Our target is a band gap of 2.388 eV for SiGe5N8 (Pm), within 0.020 eV. We vary the biaxial strain in the (100) plane and calculate each setting with PBEsol in VASP. Runs are available at -2, -1, 0, +1 and +2 % and at no other setting, so the answer must be one of these.

A first calculation at -1 % gives 2.563 eV. Too high. With only one run we lack a direction, so we calculate at -2 % and find 2.612 eV. A straight line through the last two runs reaches the target at about +2.6 %. The nearest available setting is +2 %, which gives 2.208 eV. The last two runs, joined by a straight line, put the target at about +0.2 %. We take 0 % as the nearest setting and find 2.488 eV. If we draw a straight line through the last two results, it hits the target near +0.7 %. At +1 %, the nearest setting, we obtain 2.375 eV. We are now within the tolerance, so no further run is needed. The search takes five runs in total.